The question was which strain along [0001] under uniaxial stress brings the minimum direct gap of Si3N4 (P6_3/m) to 4.52 eV, give or take 0.01 eV. I answered it with PBEsol runs in VASP. The calculations can only be done at -1.5, -1, -0.5 and 0 %, so those are the values to pick from.

The starting point was 0 %, which gave 4.38 eV. My first run was at an end of the range. The value came out too low. That leaves settings on one side only, so I moved to −1 %. It gives 4.52 eV. This lies within the tolerance of the target. The search took two runs.